Finding a chosen minimum direct gap among crystals that contain lithium

Which of these 14 crystals that contain lithium has a minimum direct gap of 1.70 eV, within 0.10 eV? The minimum direct gap is calculated with PBEsol in VASP, one candidate at a time. The mean nearest-neighbour distance of each candidate comes from earlier calculations and is collected in the following table.

| candidate | structure | mean nearest-neighbour distance (Å) |
|---|---|---|
| LiHSe | Pmc2_1 | 1.8534 |
| Li2PdO2 | Immm | 1.9514 |
| Na7LiO4 | C2/m | 2.1484 |
| Li7AgO4 | R-3m | 1.8155 |
| CaLiSb | P4/nmm | 2.9367 |
| LiSbTe2 | R-3m | 2.9943 |
| Li2ScBiS4 | C2/m | 2.6178 |
| LiBiS2 | R-3m | 2.7219 |
| Li2Zn3Te4 | P-43m | 2.6625 |
| Li3AgH4 | R-3m | 2.0381 |
| Li2TaVO6 | R-3 | 1.9024 |
| Li2MgGeO4 | C2/m | 1.9637 |
| Ba2LiInO4 | P4/mmm | 2.1383 |
| LiAlC | half-Heusler | 2.1181 |

For crystals that contain lithium, earlier results point to a simple pattern: the mean nearest-neighbour distance and the minimum direct gap tend to move in opposite directions. A larger mean nearest-neighbour distance mostly means a smaller minimum direct gap, and the choice follows from that. The first crystal calculated is Li2MgGeO4. Its minimum direct gap is 3.50 eV. Too high. Moving to a larger mean nearest-neighbour distance, the next choice is LiBiS2 (2.7219 Å), which yields 1.29 eV. From a straight line through the last two points, the target corresponds to a mean nearest-neighbour distance of roughly 2.5812 Å. Among the remaining crystals, Li2ScBiS4 with 2.6178 Å comes closest. It gives 1.76 eV. The result falls within the tolerance, so this crystal is the answer and no more candidates need checking.